Point defects in crystals that contain lithium screened by substitution energy

Out of 13 point defects in crystals that contain lithium, one with a substitution energy of 2.201 eV is sought, within 0.100 eV. Each candidate is calculated in turn with PBEsol in the unnamed plane-wave code. Earlier calculations give the change in volume per atom for each candidate, as listed below.

```
candidate  crystal structure                                                                defect  change in volume (%)
CaLi2SiO4              I-42m                                            Ge-doped, cell of 32 atoms                  1.53
Li3N                  P6/mmm                                             O-doped, cell of 32 atoms                 -1.08
NaLiCr2F8               Immm                                            Pb-doped, cell of 36 atoms                  6.35
LiCr3O8                 Pnnm                                            Be-doped, cell of 48 atoms                 -0.70
LiCl                    Immm    S-doped, +1.5% biaxial strain in the (110) plane, cell of 54 atoms                 -0.45
LiAlO2              P4_12_12                                            Co-doped, cell of 32 atoms                  0.97
LiHS                    Ama2                                            Zn-doped, cell of 48 atoms                 -1.51
Li2NbOsO6                R-3                                            Te-doped, cell of 40 atoms                  0.11
LiPd2Sn              Heusler                                            Zn-doped, cell of 32 atoms                  0.49
Li5NCl2                 R-3m                                            Si-doped, cell of 32 atoms                  9.54
LiMg7                  P-6m2  Zn-doped, +0.5% biaxial strain in the (0001) plane, cell of 24 atoms                 -1.20
Li7Mg                  P-6m2                                            Zn-doped, cell of 48 atoms                 -2.10
LiLaTi2O6               Pmm2                                            Nb-doped, cell of 40 atoms                  0.82
```

For point defects in crystals that contain lithium, earlier results show that the substitution energy is mostly higher where the change in volume per atom is larger. This helps in choosing which candidate to try.

For a start, O-doped Li3N is taken. Its substitution energy is -2.950 eV. Too low. The search moves to a larger change in volume per atom and takes Pb-doped NaLiCr2F8 (6.35 %). Its result is 2.181 eV. The result meets the target value 2.201 eV. This crystal is the one sought, found after two runs.